At which pressure does the mean nearest-neighbour distance of Ge2Pb5C3 (R3m) reach 2.463 Å, within 0.002 Å? Calculations with PET-OMat-S in UPET 0.3.1 answer this. Values are available at 0, 1, 2 and 3 GPa. Other settings have no entries.

At 0 GPa, the first run gives 2.493 Å. The current value is too high. The next setting is 2 GPa, because pressure usually brings the atoms closer together. The result is 2.472 Å. A linear estimate from the last two runs gives about 2.9 GPa. We run at the nearest setting, 3 GPa, and get 2.462 Å. This is close enough to 2.463 Å. The search is complete.